At which biaxial strain in the (001) plane does the minimum direct gap of Bi3SbPClO4 (Cm) reach 1.080 eV, within 0.008 eV? We answer this with PBE calculations in Quantum ESPRESSO. The available settings are -1.2, 0, +1.2 and +2.4 %. Runs at any other setting are not possible.

At 0 %, the first run gives 1.032 eV. Too low. With only one point, the direction is unclear. A run at +1.2 % gives 1.085 eV. The value matches 1.080 eV within the tolerance, and no further run is needed. An interpolation between the runs puts exactly 1.080 eV at about +1.09 %.